Calculations with G0W0@PBEsol in VASP are carried out at several values of the strain along [001] under uniaxial stress until the band gap of Cu2O (Pn-3m) lies within 0.006 eV of 1.256 eV. The calculations start from structures relaxed beforehand with PBEsol. The settings open to calculation are restricted to 0, +0.5, +1 and +1.5 %.

The first calculation, at 0 %, yields 1.334 eV. At the extreme setting used first, the value was too high. This leaves only the settings on one side to be tried. The run at +1 % gives 1.253 eV. This falls within the tolerance of the target, so the search ends.